Finding the pressure that sets the lattice parameter a of CuPd (CsCl type)

Goal: find the pressure that gives CuPd (CsCl type) a lattice parameter a of 2.9066 Å, to within 0.0030 Å. Each run is a PBEsol calculation in VASP. We can only run the calculations at 0, 3, 6 and 12 GPa.

First run: 0 GPa, giving 2.9621 Å.

The current value is too high, and pressure usually shortens the lattice parameters. We therefore try 6 GPa and get 2.9327 Å.

From the last two runs, a straight line hits the target at roughly 11.3 GPa. At 12 GPa, the closest setting, the result is 2.9073 Å.

This is within the tolerance, so the search ends.

Here are all the runs, in the order they were carried out.

```
pressure (GPa)   a (Å)
0               2.9621
6               2.9327
12              2.9073
```